**Finding the biaxial strain in the (0001) plane that gives MoN (NiAs type) a chosen strain normal to the plane**

This section looks for the biaxial strain in the (0001) plane at which the strain normal to the plane of MoN (NiAs type) comes to −0.3 % (to within 0.1 %). The calculations use PET-OMAD-S in UPET 0.3.1. Runs are possible at -1, -0.5, +0.5 and +1 % and at no other settings.

We begin at −0.5 %, which gives 0.4 %.

The value so far is too high. Since a crystal that is stretched in a plane usually gets thinner across it, the next setting to try is +0.5 %, which gives −0.3 %. The result falls within the tolerance, so no further runs are needed. In all, two runs were made.